Calculations with PBEsol in VASP 6.6.1 determine at which pressure the volume per atom of Si2GeN4 (P2_1/m) reaches 10.991 Å³ within 0.050 Å³. The accessible settings are limited to 0, 5, 10 and 15 GPa.

The first run, at 0 GPa, gives 11.075 Å³. 5 GPa is chosen next because the value is too high and pressure lowers the volume per atom. It gives 10.840 Å³. Neither 0 GPa nor 5 GPa, which are neighbours among the available settings, gives a result within tolerance, although the target 10.991 Å³ lies between their results. Of the two, 0 GPa is closer, with 11.075 Å³. A linear estimate places the target at about 1.8 GPa.